The aim is to find the share of S replaced by Se at which the band gap of Li3PS4 (I-42m) reaches 1.852 eV, within 0.050 eV. Calculations with PBE in Quantum ESPRESSO answer this. The calculations are available only at the following settings: 0, 25, 50, 75 and 100 %.

A first calculation is made at 0 %. It yields 2.780 eV. The first run was made at an extreme setting. Its result was too high. This left only the settings on one side as candidates. The next choice was 25 %, which gave 2.438 eV. The last two runs suggest, by a linear estimate, a setting of about 68 %. The closest available one is 75 %. It gives 2.000 eV. Following a straight line through the two latest results, the target should lie near 92 %. The run is made at 100 % and yields 1.871 eV. This result lies within the tolerance, so the search ends here.

All runs are collected in the following table. They appear in the order in which they were carried out.

| share replaced (%) | band gap (eV) |
|---|---|
| 0 | 2.780 |
| 25 | 2.438 |
| 75 | 2.000 |
| 100 | 1.871 |